We want to find, among 11 crystals of space group Pmma, one with a density of states near the Fermi level of 0.40 states/eV per atom give or take 0.02 states/eV per atom. Each candidate is calculated in turn using VASP 6.6.1 with r2SCAN. From earlier calculations, the mean nearest-neighbour distance of every candidate is already known:

| candidate | mean nearest-neighbour distance (Å) |
|---|---|
| LiNb | 2.6288 |
| Te | 3.0710 |
| CoW | 2.5772 |
| VPt | 2.6661 |
| IrW | 2.7262 |
| WMoN2 | 2.1724 |
| ZrPtSi2 | 2.5506 |
| RhW | 2.7092 |
| BaCuO2 | 2.1260 |
| Si3Sn | 2.4202 |
| HfPtSi2 | 2.5449 |

Earlier results for crystals of space group Pmma show that those with a larger mean nearest-neighbour distance mostly have a higher density of states near the Fermi level. This guides which candidate to try next.

1. To begin, we calculate BaCuO2 and obtain 0.30 states/eV per atom.
2. The result is below the target. Next is WMoN2, whose mean nearest-neighbour distance is larger at 2.1724 Å, and it comes out at 0.41 states/eV per atom.

That matches 0.40 states/eV per atom within the tolerance, so this crystal is the one, found after two runs.